# Which of the films with (100) faces has the wanted ionisation energy

Target: an ionisation energy of 6.34 eV, within 0.07 eV, among 12 films with (100) faces. Candidates are computed in turn with WC in GPAW 26.7.0. Structures come from an earlier relaxation with r2SCAN.

The band gap of every candidate is known from earlier calculations and listed below.

```
candidate,crystal structure,film,band gap (eV)
PbSbS2Br(100),C2/m,13.7 Å,0.97
TiO2(100),rutile,4.6 Å,3.23
Ga5As2P3(100),C2,17.5 Å,1.05
ZnCd2SeS2(100),I-4m2,8.1 Å,1.47
Al2InSb3(100),I-4m2,11.1 Å,0.53
Sr2TiSnO6(100),I4/m,11.2 Å,2.67
MgHg2Te3(100),I-4m2,6.9 Å,1.07
Ag2S3(100),Fdd2,12.0 Å,0.99
Al4InSb4P(100),I-4,9.6 Å,0.52
SiGe(100),Ama2,"9.8 Å, H-capped",0.99
Ga3In2Sb5(100),Imm2,6.7 Å,0.24
Ga2In3As5(100),Imm2,4.2 Å,1.61
```

Among films with (100) faces, those whose band gap is larger have mostly shown a higher ionisation energy in earlier results. The search uses this as a guide.

First candidate: Ga2In3As5(100), with an ionisation energy of 5.14 eV.

The result is too low. Next comes Sr2TiSnO6(100), whose band gap is larger (2.67 eV). It gives 6.34 eV.

That matches the target of 6.34 eV, so this is the crystal sought, found after two runs.